### The maximum zone-centre phonon frequency without LO shift of crystals that contain copper: finding a suitable crystal

Our task is to find, among 11 crystals that contain copper, a crystal whose maximum zone-centre phonon frequency without LO shift equals 289.40 cm⁻¹ within 20.00 cm⁻¹. Calculations with SevenNet-l3i5 in SevenNet are carried out for one candidate at a time. The table below lists the mean nearest-neighbour distance of the candidates, as obtained in earlier calculations.

| candidate | structure | mean nearest-neighbour distance (Å) |
|---|---|---|
| AlCu6Ge | Pmm2 | 2.59 |
| CoNi2Cu2 | R3m | 2.50 |
| Al5Cu3Ru2 | P4/mmm | 2.55 |
| Cu5AgSn2 | Amm2 | 2.67 |
| ZnCuSn2O4 | P4mm | 2.08 |
| ScGaCuO4 | R3m | 1.99 |
| Cu3Pd3Sn2 | R-3m | 2.66 |
| Cu3Pd3Sn2 | Pmm2 | 2.70 |
| Al4NiCu | P4/mmm | 2.47 |
| CuIr | R-3m | 2.67 |
| Cu2H3BrO3 | R-3m | 1.36 |

For crystals that contain copper, earlier results indicate that the maximum zone-centre phonon frequency without LO shift is mostly lower where the mean nearest-neighbour distance is larger. The choice of candidate is guided accordingly.

The first calculation, for Cu5AgSn2, yields a maximum zone-centre phonon frequency without LO shift of 196.92 cm⁻¹. This is too low, so a crystal with a smaller mean nearest-neighbour distance is taken next: Cu3Pd3Sn2 (R-3m), with a mean nearest-neighbour distance of 2.66 Å. It gives 204.35 cm⁻¹. Since the value is too low, the next candidate should have a smaller mean nearest-neighbour distance. We choose AlCu6Ge (2.59 Å), which gives 281.06 cm⁻¹. This crystal is therefore the one sought, and the search ends here.